Finding the biaxial strain in the (0001) plane that gives GaIn2SbAs2 (P-3m1) the maximum zone-centre phonon frequency without LO shift we want

The question here is at which biaxial strain in the (0001) plane the maximum zone-centre phonon frequency without LO shift of GaIn2SbAs2 (P-3m1) reaches 127.7 cm⁻¹, within 0.4 cm⁻¹. We'll answer it with PBE calculations in the unnamed code. We can only run it at -2.4, -1.6, -0.8 and 0 %, so those are the settings to pick from.

We start at 0 % and get 135.8 cm⁻¹. Too high on the first try, and that was at the end of the range, so there is nothing further in that direction. We go to -1.6 %, which comes out at 128.6 cm⁻¹. We're getting closer, but we need to go further. At -2.4 % we get 127.7 cm⁻¹. That lands inside the tolerance around the target of 127.7 cm⁻¹, so we stop.